For MgZnSe2 (R3m), a minimum direct gap of 2.47 eV is wanted, with a tolerance of 0.02 eV. The biaxial strain in the (10-10) plane is changed from run to run, and the minimum direct gap is calculated each time with HSE06 in the unnamed code. For this question, the settings at which runs can be carried out are 0, +0.8, +1.6 and +2.4 %, and no others.

The search is started at 0 %, where 2.69 eV is obtained.

The search was started at an extreme setting, and the result came out too high. Only one direction is left open. With +0.8 %, the next run yields 2.60 eV.

A linear estimate from the last two runs puts the target at about +1.96 %. Since the nearest setting that can be used is +1.6 %, the next run is made there. It gives 2.52 eV.

A straight line through the last two runs reaches the target at about +2.10 %. The nearest setting available is +2.4 %, where 2.44 eV is obtained.

The search ends here without success. Between +1.6 % and +2.4 % there is no further setting, and the target of 2.47 eV is passed somewhere between their results, yet both lie outside the tolerance. +2.4 % gives the nearest value, 2.44 eV. Interpolating linearly, about +2.10 % would be needed.